## Which of the crystals of space group Pmc2_1 has the transverse speed of sound we want

Which of these 10 crystals of space group Pmc2_1 has a transverse speed of sound of 3.491 km/s, within 0.060 km/s? We find out by running MACE-MPA-0 in MACE 0.3.16 on one candidate at a time.

The table gives the mean atomic mass of each candidate, which we know from the start:

| candidate | mean atomic mass (u) |
|---|---|
| Mg2AgBiO4 | 53.7 |
| LuNbO4 | 55.3 |
| TiSiO4 | 23.3 |
| CoPtSiGe | 88.7 |
| CoIrSi2 | 76.8 |
| PdPtSiGe | 100.6 |
| PdPtGe2 | 111.7 |
| TiTaSi2 | 71.2 |
| BaSc2ZrO6 | 41.4 |
| CoPtSi2 | 77.5 |

For crystals of space group Pmc2_1, earlier results tell us something useful: when the mean atomic mass is higher, the transverse speed of sound is mostly lower. So we let the mean atomic mass steer the search.

We begin with LuNbO4 and get 2.922 km/s. Too low. We move to a lower mean atomic mass and take BaSc2ZrO6, whose mean atomic mass is 41.4 u. It gives 3.531 km/s. This crystal fits 3.491 km/s, and the search ends here after two runs.